Adjusting pressure to reach a target lattice parameter a in Li5BrCl4 (I4/mmm)

Calculations with PW91 in VASP 6.6.1 are used to find at which pressure the lattice parameter a of Li5BrCl4 (I4/mmm) equals 3.38 Å, within 0.02 Å. Calculations are available only at 0, 4, 8, 12 and 16 GPa.

The first run, at 0 GPa, gives 3.70 Å. The value found up to this point is too high. Pressure usually shortens the lattice parameters, so the search moves to 8 GPa, where the result is 3.49 Å. A linear estimate from the two latest runs gives about 12.2 GPa. Running at 12 GPa, the closest available setting, yields 3.42 Å. On a straight line through the last two runs, the target falls at roughly 14.3 GPa. The next run is therefore at 16 GPa, which gives 3.37 Å. The target is reached within the tolerance, and the search finishes here.